## Screening crystals of space group Fmm2 that contain boron for a specified density of states near the Fermi level

The task is to find, among 12 crystals of space group Fmm2 that contain boron, a crystal with a density of states near the Fermi level of 0.706 states/eV per atom within 0.010 states/eV per atom. We use PBE in VASP 6.6.1 and treat the candidates one by one. The following table gives, for every candidate, the mean nearest-neighbour distance known from earlier calculations.

| candidate | mean nearest-neighbour distance (Å) |
|---|---|
| Mn3CoB2 | 2.13 |
| CoPd3B2 | 2.27 |
| Fe2NiPdB2 | 2.19 |
| Fe2NiPtB2 | 2.20 |
| MnCoNi2B2 | 2.13 |
| Fe2CoNiB2 | 2.13 |
| FeNi3B2 | 2.13 |
| FePd3B2 | 2.29 |
| FeCo3B2 | 2.13 |
| MnFe2NiB2 | 2.15 |
| CoNi2PtB2 | 2.17 |
| FeCoNi2B2 | 2.13 |

The choice of the next candidate follows a trend seen in earlier results for crystals of space group Fmm2 that contain boron: a larger mean nearest-neighbour distance mostly comes with a lower density of states near the Fermi level.

We take Fe2CoNiB2 first and obtain a density of states near the Fermi level of 0.930 states/eV per atom.

The value lies above the target. We therefore choose Fe2NiPtB2, with a larger mean nearest-neighbour distance of 2.20 Å, and obtain 0.708 states/eV per atom.

The crystal therefore satisfies the condition, and the search stops here.